Which biaxial strain in the (010) plane brings the strain normal to the plane of HfSnPb2O6 (Pmm2) to −1.11 %? We accept anything within 0.10 %. To find out, we run PBE in VASP 6.6.1. The catch is that runs exist for -2, -1, +1 and +2 % and for nothing in between.

At +1 %, the first run gives −0.71 %. Right now we are too high. From physics, a crystal that is stretched in a plane usually gets thinner across it. So the next run should use +2 %. That run gives −1.41 %. The target −1.11 % lies between the results for +1 % and +2 %. These two are neighbours among the settings. Neither result is within the tolerance. The closest is +2 %, with −1.41 %. A straight line between the two results reaches the target at about +1.6 %.